The question is which strain along [001] under uniaxial stress gives FeCo2NiB4 (Amm2) a density of 7.497 g/cm³, allowing 0.005 g/cm³. It is settled by PBEsol calculations in VASP 6.6.1. Calculations are available only at the following settings: -1.2, 0, +1.2 and +2.4 %.

The search begins at 0 %, with a result of 7.466 g/cm³.

Given that stretching a crystal usually lowers its density, and that the present result is too low, the search continues with −1.2 %. The value there is 7.498 g/cm³.

With that, the result lies within the tolerance, and the search stops after two runs.

For exactly 7.497 g/cm³, interpolating between runs gives a setting of about −1.16 %.